We sought, among 10 films with (001) faces, a crystal with a surface energy of 0.65 J/m² to within 0.08 J/m². Candidates were calculated one after another with PET-MAD-S 1.6 using UPET 0.3.1.

Values of the mean nearest-neighbour distance from earlier calculations are collected for all candidates in the following table.

| candidate | crystal structure | film | mean nearest-neighbour distance (Å) |
|---|---|---|---|
| HfPdSi(001) | Pnma | 15.2 Å | 2.550 |
| Co2MoB4(001) | Immm | 12.4 Å | 1.920 |
| SiO2(001) | P4_12_12 | 6.8 Å | 1.575 |
| Au(001) | bcc | 8.3 Å | 2.803 |
| TaB(001) | Cmcm | 7.9 Å | 2.074 |
| Pd(001) | fcc | 13.6 Å | 2.750 |
| Ti2SiGe3(001) | P2/c | 6.5 Å | 2.558 |
| ZnCu2(001) | Cmcm | 9.2 Å | 2.525 |
| NaTl(001) | Fd-3m | 3.7 Å | 3.129 |
| AgAu2Sn(001) | Cmcm | 9.9 Å | 2.867 |

Among films with (001) faces, a larger mean nearest-neighbour distance has mostly been found together with a lower surface energy in earlier results, and the selection of candidates was guided accordingly.

For Co2MoB4(001), the first candidate, the calculation yields 2.44 J/m². Since the result is too high, Pd(001), whose mean nearest-neighbour distance is larger at 2.750 Å, was calculated next, giving 1.74 J/m². As the result exceeds the target, we turned to a crystal with a larger mean nearest-neighbour distance, namely NaTl(001) (3.129 Å), which yields 0.38 J/m². The value lies below the target. The next candidate, AgAu2Sn(001), has a smaller mean nearest-neighbour distance of 2.867 Å and gives 0.56 J/m². Fitting a straight line to the last two points, the target corresponds to a mean nearest-neighbour distance near 2.736 Å. Au(001), at 2.803 Å, is the nearest candidate left and yields 1.23 J/m². The search concluded without a match. On the basis of the results obtained and the rule that guided the selection, the desired crystal should have a mean nearest-neighbour distance between 2.803 Å and 2.867 Å, but none of the untried candidates falls within this interval. The closest result was that of AgAu2Sn(001), at 0.56 J/m².